Among 11 point defects in crystals that contain osmium, we look for one with a substitution energy of 1.644 eV within 0.100 eV, calculating the substitution energy with PBEsol in VASP for one candidate at a time.

The table below collects the distance to the site's neighbours of every candidate from earlier calculations.

```
candidate  crystal structure                      defect  mean distance to neighbours (Å)
OsB2                    Pmmn  Pt-doped, cell of 24 atoms                           2.2395
YOs2                P6_3/mmc  La-doped, cell of 36 atoms                           3.1731
OsSb2                   Pnnm  Ta-doped, cell of 24 atoms                           2.7324
OsO2                P4_2/mnm   H-doped, cell of 24 atoms                           1.9337
LaOs4As12               Im-3  Ag-doped, cell of 34 atoms                           2.5667
ScOs2               P6_3/mmc  Hf-doped, cell of 36 atoms                           3.0600
TaAlOs2              Heusler  Ga-doped, cell of 32 atoms                           2.6846
LiAgOs2O6                R32   C-doped, cell of 40 atoms                           2.0677
SrCaOsH6               F-43m  Re-doped, cell of 36 atoms                           1.7779
CsOs2O6                Fd-3m   K-doped, cell of 36 atoms                           3.1043
Li2NbOsO6                R-3  Bi-doped, cell of 40 atoms                           2.2338
```

For point defects in crystals that contain osmium, earlier results link a larger distance to the site's neighbours to a mostly lower substitution energy, and the search relies on this link.

1. For the first candidate, K-doped CsOs2O6, the calculation yields 0.360 eV.
2. The result is too low. A smaller distance to the site's neighbours points to Ta-doped OsSb2, with 2.7324 Å, and the calculation gives 1.024 eV.
3. A straight line through the last two results puts the target at a distance to the site's neighbours of about 2.3851 Å. Of the remaining candidates, Pt-doped OsB2 comes closest, with 2.2395 Å, and gives 1.630 eV.

The value lies within the tolerance, so this is the crystal in question and no further candidates need checking.